### Among point defects in crystals that contain antimony: finding a crystal with a given maximum gap near the Fermi level

Among 14 point defects in crystals that contain antimony, we looked for one with a maximum gap near the Fermi level of 0.853 eV, within 0.040 eV. The maximum gap near the Fermi level was calculated with r2SCAN in VASP 6.6.1, candidate by candidate.

The distance to the site's neighbours of every candidate was already known from earlier calculations. Here they are.

| candidate | crystal structure | defect | mean distance to neighbours (Å) |
|---|---|---|---|
| AlIn3Sb2As2 | C2 | 12.5% Si | 2.5646 |
| Al4SbP3 | Cm | Pb-doped, cell of 32 atoms | 2.7371 |
| AlGa2Sb3 | Cm | 8.33% Te | 2.7741 |
| AlGaInSb3 | Cm | Sn-doped, cell of 24 atoms | 2.8799 |
| Ba2AgSb | Heusler | Zn-doped, cell of 32 atoms | 3.6508 |
| Al4InSb5 | R3m | Si-doped, cell of 30 atoms | 2.4706 |
| Al4BSbAs4 | Cm | 12.5% Zn | 2.4382 |
| Al2SbP | R3m | Si-doped, cell of 28 atoms | 2.4127 |
| Al4GaSb5 | Imm2 | Ge-doped, cell of 30 atoms | 2.4769 |
| Al7Sb2P5 | R3m | Pb-doped, cell of 42 atoms | 2.7229 |
| AlInSbAs | P3m1 | Sn-doped, cell of 36 atoms | 2.7961 |
| RhSbS | P2_13 | 12.5% Cl | 2.5853 |
| AlGa2SbAs2 | P3m1 | Cd-doped, cell of 24 atoms | 2.6412 |
| Al2GaInSb4 | Cm | 25% Te | 2.8369 |

For point defects in crystals that contain antimony, earlier data linked distance to the site's neighbours and maximum gap near the Fermi level. A larger distance to the site's neighbours mostly came with a smaller maximum gap near the Fermi level. That guided which candidate we tried.

1. The search began with Si-doped Al4InSb5, which gave 1.236 eV.
2. The result was above the target. We chose Al2GaInSb4 with 25% Te, whose distance to the site's neighbours was larger at 2.8369 Å. It gave 0.575 eV.
3. We drew a straight line through the last two results. It reached the target at a distance to the site's neighbours of about 2.6828 Å. The closest remaining candidate was Pb-doped Al7Sb2P5 (2.7229 Å). It gave 0.257 eV.
4. The value for Pb-doped Al7Sb2P5 went the wrong way. Distance to the site's neighbours did not explain everything. We kept searching. As the result is too low, the search moves to a smaller distance to the site's neighbours and takes Ge-doped Al4GaSb5 (2.4769 Å), which comes out at 1.280 eV.
5. The linear estimate gave a distance to the site's neighbours of about 2.5796 Å. RhSbS with 12.5% Cl, at 2.5853 Å, was the nearest candidate left. Its result was 0.873 eV.

That was within the tolerance, so this crystal was the one sought. No more crystals were tried.